### Which of the point defects in crystals that contain zirconium has the wanted defect formation energy

Which of these 10 point defects in crystals that contain zirconium reaches a defect formation energy of 1.55 eV? A miss of up to 0.30 eV is allowed. We compute the defect formation energy of one candidate after another, using PBEsol in the unnamed code.

From earlier calculations we have the maximum shift of a host atom of all candidates. The table lists them.

| candidate | crystal structure | defect | max. shift of a host atom (Å) |
|---|---|---|---|
| SrZrNi4P4 | C2/m | O interstitial, cell of 31 atoms | 0.62 |
| Zr2HfTiN4 | P2/m | Ti-on-Hf antisite, cell of 32 atoms | 0.04 |
| ZrZn3Ni2 | P6/mmm | Zr vacancy, cell of 35 atoms | 0.09 |
| Zr2TaNb5N5 | Pmm2 | N vacancy (site 4 of 5), cell of 25 atoms | 0.06 |
| Zr3HfCN3 | Amm2 | N-on-C antisite, cell of 32 atoms | 0.03 |
| ZrTiO4 | P2/c | O vacancy (next to 1 Ti and 2 Zr), cell of 35 atoms | 0.13 |
| LiMg14Zr | Amm2 | Mg vacancy (site 1 of 7), cell of 31 atoms | 0.05 |
| Zr5S8 | R-3m | S vacancy (4-fold site), cell of 25 atoms | 0.07 |
| Y2Zr2O7 | Fd-3m | Zr vacancy, cell of 43 atoms | 0.24 |
| Zr3HfS8 | P1 | Zr vacancy (site 1 of 3), cell of 23 atoms | 1.21 |

In point defects in crystals that contain zirconium, maximum shift of a host atom and defect formation energy mostly move together. Those with a larger maximum shift of a host atom tend to have a higher defect formation energy. We choose with this in mind.

First up is the Mg vacancy in LiMg14Zr, with a result of 0.83 eV.

This is below the target. Next comes the Zr vacancy in ZrZn3Ni2, whose maximum shift of a host atom is larger: 0.09 Å. It gives 4.40 eV.

Too high. The next candidate should have a smaller maximum shift of a host atom. We take the N vacancy in Zr2TaNb5N5 (0.06 Å), which gives 3.06 eV.

After three runs, the search stops without finding the crystal. The results and the guiding rule point to a maximum shift of a host atom between 0.05 Å and 0.06 Å. No candidate left untried lies in that interval. The nearest was the Mg vacancy in LiMg14Zr, with 0.83 eV.